Crystals that contain tin: selection by bulk modulus

The bulk modulus of 10 crystals that contain tin is calculated one by one with PET-OMat-S+D3(BJ) (UPET) until one reaches 43 GPa within 6 GPa.

Candidates with their formation energy, as calculated before:

```
candidate     structure  formation energy (eV/atom)
Cs4SnPb3Br12      Im-3m                      −1.528
Si3SnC4            P3m1                       0.079
MgSnN2             R-3m                      −0.494
Mg2SnBr6           C2/m                      −1.520
Mg2GeSnN4            Pc                      −0.593
TiSnS4             Imma                      −0.906
ZnSnSe2             R3m                      −0.399
ZrSnN2Cl2          C2/m                      −1.200
MgSnN2             P3m1                      −0.411
Ga2CdSnAs4        I-42m                      −0.154
```

The choice of candidates relies on earlier results for crystals that contain tin, in which a higher formation energy has mostly come with a higher bulk modulus. Began with MgSnN2 (P3m1), which gives 120 GPa. Above target, so lower formation energy next: ZrSnN2Cl2, formation energy −1.200 eV/atom, gives 48 GPa. Accepted as the crystal looked for. Total: two runs.